It is asked which of 10 sheets that contain nitrogen has a band gap of 0.401 eV, within 0.080 eV. The band gap is calculated with PBEsol in the unnamed plane-wave code for one candidate at a time.

The mean nearest-neighbour distance of each candidate is known from earlier calculations and is listed in the table below.

```
candidate    mean nearest-neighbour distance (Å)
Ge4NClF4                                    1.97
GaN                                         1.84
Zr4IN4Cl3                                   2.32
ZrTiTe2N                                    2.47
Hf4BrN4Cl3                                  2.28
Sn2BrN                                      2.37
Zr8IBrN8Cl6                                 2.31
Zr4BrN4Cl3                                  2.30
Ti4BrN4Cl3                                  2.15
Sn2PNCl2                                    2.23
```

Among sheets that contain nitrogen, earlier results indicate that the band gap is mostly smaller where the mean nearest-neighbour distance is larger. The candidates are selected with this in mind.

A value of 0.524 eV results for Ti4BrN4Cl3, the first candidate. A crystal with a larger mean nearest-neighbour distance is needed because the last value is too high. The choice falls on Sn2PNCl2 (mean nearest-neighbour distance 2.23 Å), which gives 0.622 eV. The result for Sn2PNCl2 moved away from the target, contrary to the rule of thumb, so the mean nearest-neighbour distance evidently does not account for everything. The search is continued. A crystal with a larger mean nearest-neighbour distance is needed because the last value is too high. The choice falls on Hf4BrN4Cl3 (mean nearest-neighbour distance 2.28 Å), which gives 2.052 eV. The calculation for Hf4BrN4Cl3 leads away from the target, contrary to the rule of thumb. Other factors besides the mean nearest-neighbour distance must be involved, and the search is resumed. Since the value exceeds the target, a candidate with a larger mean nearest-neighbour distance is chosen, namely Sn2BrN (2.37 Å). The calculation yields 0.442 eV. Since this value lies within the tolerance, the crystal is identified as the one that was sought, four runs having been made in all.